Here we search among crystals. There are 10 crystals of two elements to choose from. We want a static permittivity of 3.98 (within 0.20). Each calculation uses Quantum ESPRESSO 7.5 with PBEsol and covers one candidate. The table below lists the minimum direct gap for each candidate. These values come from earlier calculations.

\begin{tabular}{lrr}
\hline
candidate & structure & minimum direct gap (eV) \\
\hline
MgTe & P6\_3mc & 2.36 \\
LiF & wurtzite & 7.59 \\
ZnF2 & P3\_121 & 3.76 \\
RbBr & P6\_3/mmc & 4.11 \\
GeO2 & Fd-3m & 2.82 \\
KCl & CsCl type & 5.23 \\
Li2Te & antifluorite & 3.13 \\
Sc2O3 & P6/mmm & 1.77 \\
CsO & Immm & 1.83 \\
SiO2 & Fd-3m & 5.49 \\
\hline
\end{tabular}

Here a rule from crystals of two elements helps. As the minimum direct gap goes up, the static permittivity mostly goes down in these crystals. We choose accordingly.

Candidate one is GeO2, with a result of 5.92.

Above the target, so the next candidate should have a larger minimum direct gap. RbBr, at 4.11 eV, gives 3.96.

We have found the crystal we were looking for. The search is over.